Calculations with PBEsol in Quantum ESPRESSO are used to find out at which share of F replaced by H the longitudinal speed of sound of KF (rock salt) equals 4.46 km/s, within 0.01 km/s. Only the following settings are available for runs: 0, 25, 50, 75 and 100 %.

The run at 25 % comes first and gives 4.67 km/s.

Too high, but a single point says nothing about the slope. We therefore run at 50 %, which gives 4.58 km/s.

From a straight line through the last two points we estimate 83 %. The closest setting available is 75 %, giving 4.50 km/s.

We moved in the right direction, but not far enough. The next run, at 100 %, gives 4.46 km/s.

This result is close enough to the target of 4.46 km/s, and we stop here after four runs.